Among 11 crystals that contain carbon, we look for one with a minimum direct gap of 1.15 eV within 0.10 eV, calculating candidates one at a time with optB86b-vdW in VASP. The structures had been relaxed with PBE before these calculations. Each candidate's mean atomic mass, already known, is listed in the table.

```
candidate      mean atomic mass (u)
ZrSiC2 (Cm)                      36
Si3CO8 (C2/m)                    19
SiC (P6_3mc)                     20
GeTe4C (Cc)                      99
GeCO4 (Cc)                       25
Al2CO (P-6m2)                    20
SnC (R3m)                        65
ZrC (R3m)                        52
GeSe4C (Cc)                      67
HfC (R3m)                        95
SiC (R3m)                        20
```

Earlier results for crystals that contain carbon show that those with a higher mean atomic mass mostly have a smaller minimum direct gap, which guides the choice.

The search begins with SiC (P6_3mc), with a minimum direct gap of 2.89 eV. The value exceeds the target, so GeSe4C, with a higher mean atomic mass of 67 u, comes next and gives 1.18 eV. This is the crystal sought, and the search ends.